## Identifying a crystal with the required elastic constant C33 among crystals that contain sulfur

From a set of 10 crystals that contain sulfur, a crystal with an elastic constant C33 of 82.00 GPa is sought, with a tolerance of 2.00 GPa. The elastic constant C33 is computed for one candidate at a time using PBE in the unnamed plane-wave code. For all candidates, the volume per atom has already been calculated. The values are collected below.

| candidate | volume per atom (Å³) |
|---|---|
| Nb4PC2S (P-6m2) | 13.742 |
| ZnPbSeS (R3m) | 26.573 |
| In2HgS4 (P-42m) | 27.017 |
| TiZnCS (R3m) | 16.836 |
| InAgS2 (I-42d) | 25.249 |
| Cd2TeS (P3m1) | 30.919 |
| Zn3TeS2 (P3m1) | 23.125 |
| Mg2ZrTiS6 (R3) | 20.371 |
| La2NiS4 (I4/mmm) | 23.206 |
| GaCd2CuS4 (I-42m) | 22.415 |

Among crystals that contain sulfur, a larger volume per atom has mostly been found together with a lower elastic constant C33 in earlier results, and the search is directed accordingly. Zn3TeS2 is taken as the first candidate. The calculated elastic constant C33 is 112.38 GPa. The value lies above the target. The search therefore moves to InAgS2, whose volume per atom of 25.249 Å³ is larger, and obtains 64.35 GPa. A linear estimate from the two most recent results puts the target near a volume per atom of 24.468 Å³. The nearest remaining candidate is La2NiS4 (23.206 Å³), which yields 106.82 GPa. No candidate remains to be evaluated within the expected interval. The results obtained and the selection rule place the volume per atom of the wanted crystal between 23.206 Å³ and 25.249 Å³, and no untried candidate lies there. The nearest value found was 64.35 GPa, for InAgS2.